# Strain along [001] under uniaxial stress as a control on the density of BaLiF3 (cubic perovskite)

For BaLiF3 (cubic perovskite), we search for the strain along [001] under uniaxial stress that yields a density of 5.596 g/cm³ within 0.006 g/cm³, running LDA calculations in SIESTA 5.4.2. Only the settings 0, +1, +2 and +3 % enter the calculations, so the answer must come from among them.

We begin at +2 % and obtain 5.580 g/cm³. The search now has a value that is too low. Because stretching a crystal usually lowers its density, it turns to +1 %, and this run produces 5.610 g/cm³. The neighbouring settings +1 % and +2 % give results on either side of 5.596 g/cm³, but neither falls within the tolerance. The closer of the two is +1 %, with 5.610 g/cm³. A straight line between the two results reaches the target at about +1.5 %.